Runs with PBE+D3(BJ) in VASP 6.6.1 are used to determine the strain along [1-100] under uniaxial stress at which In8TeSe4S3 (P3m1) has a uniaxial stress of 0.5 GPa, within 0.1 GPa. Runs can be carried out at -2, -1, +1 and +2 %, and nowhere in between.

The first run, at -2 %, gives -1.1 GPa. At this stage the result is too low. It is known that more stretching needs more tensile stress, so the search moved to -1 %, which gave -0.6 GPa. A straight line through the last two runs reaches the target at about +1.2 %. The nearest available setting is +1 %, which gives 0.5 GPa. This lies within the tolerance, so the search ends here.

The runs discussed, in the order in which they were done:

| strain (%) | uniaxial stress (GPa) |
|---|---|
| -2 | -1.1 |
| -1 | -0.6 |
| 1 | 0.5 |